Target: a band gap of 4.969 eV, within 0.200 eV. The candidates are 12 crystals of space group R-3. Their band gap is calculated one by one with LDA in GPAW. The structures used here come from an earlier relaxation with PBEsol.

The table below gives the known mean atomic mass of each candidate.

| candidate | mean atomic mass (u) |
|---|---|
| Al3GaO6 | 25 |
| ScAl3O6 | 22 |
| LiAuF6 | 40 |
| Li2NbOsS6 | 49 |
| Pd3PtSe8 | 96 |
| MgTiO3 | 24 |
| KTaO3 | 54 |
| YScO3 | 36 |
| ZnMoO3 | 42 |
| PdPt3Se8 | 110 |
| NaBiO3 | 56 |
| YAlO3 | 33 |

Earlier results for crystals of space group R-3 show a trend. Those with a higher mean atomic mass mostly have a smaller band gap. This guides the choice. The rule applies only to crystals of space group R-3. The opening candidate is NaBiO3, with a result of 1.220 eV. The value falls short. A lower mean atomic mass should help. ScAl3O6 has 22 u and gives 4.841 eV. This crystal is the one sought. The search ends.